## Choosing the strain along [110] under uniaxial stress that gives Sc3AlN4 (P4/mmm) its target density

Problem: at which strain along [110] under uniaxial stress does the density of Sc3AlN4 (P4/mmm) reach 4.299 g/cm³, to within 0.006 g/cm³? This is answered by calculations with PBEsol in VASP. Calculations can only be run at the following settings: -2.4, -1.2, 0, +1.2 and +2.4 %.

Run 1 at 0 %: 4.271 g/cm³. At present the value is too low. It is known that stretching a crystal usually lowers its density, so the search moves to -1.2 %. This gives 4.300 g/cm³. That lies within the tolerance, and the search is complete after two runs.